We want the density of states near the Fermi level of NiW (P4/mmm) to be 0.815 states/eV per atom, within 0.004 states/eV per atom. The question is which biaxial strain in the (001) plane gives this. Calculations with rSCAN in VASP answer it. The runs can be done at -1.6, -0.8, 0, +0.8 and +1.6 %. No other settings are possible.

First, a run at -0.8 %. This gives 0.881 states/eV per atom.

The value exceeds the target. A second point is needed to see the trend. At 0 % we get 0.850 states/eV per atom.

Draw a straight line through the last two results. It meets the target near +0.90 %. We run at +0.8 %, the closest setting. The result is 0.826 states/eV per atom.

The direction was right. The step was too small. A run at +1.6 % gives 0.816 states/eV per atom.

The target of 0.815 states/eV per atom is reached within the tolerance. The search ends after four runs.